# Setting the band gap of TiSiC2 (P6_3mc) through the biaxial strain in the (0001) plane

The task was to find, by calculation with mBJ in VASP, the biaxial strain in the (0001) plane at which TiSiC2 (P6_3mc) has a band gap of 1.341 eV within 0.004 eV. The structures used here come from an earlier relaxation with PBE, not with the method used for these values. I should say that runs are possible at -1.5, 0, +1.5 and +3 % and at nothing in between.

I started at 0 %, which gave 1.304 eV. That is too low, and from one run alone it isn't clear which way to go, so the second run was at +1.5 %. It gave 1.315 eV. Since the last step helped but didn't go far enough, I continued to +3 %. The result was 1.343 eV. This result is close enough to 1.341 eV, so no further runs are needed. The search took three runs in total.

For reference, this is the full list of runs, in the same order as they were carried out.

| strain (%) | band gap (eV) |
|---|---|
| 0 | 1.304 |
| 1.5 | 1.315 |
| 3 | 1.343 |